Adjusting the biaxial strain in the (001) plane to reach a target band gap in ZrGeO4 (I4_1/a)

I looked for the biaxial strain in the (001) plane at which ZrGeO4 (I4_1/a) has a band gap of 3.36 eV, allowing 0.03 eV either way, using LDA in GPAW 26.7.0 with local orbitals. All structures had first been relaxed with r2SCAN, and the calculations were made on those. Runs are possible only at the following settings: 0, +1.5, +3 and +4.5 %.

A first run at 0 % gave a value of 3.75 eV. With the extreme setting of the first run giving too high a result, every remaining candidate lay on a single side of it. Of these, +1.5 % was tried next, and the calculation returned 3.60 eV. The last two runs, joined by a straight line, suggest about +3.9 %. At +4.5 %, the nearest setting available, the result was 3.11 eV. On a straight line through the two latest runs, the target falls at about +3.0 %. The run at +3 %, the closest available, gave 3.34 eV. As this is within the tolerance, no further runs were needed. The search took four runs in total.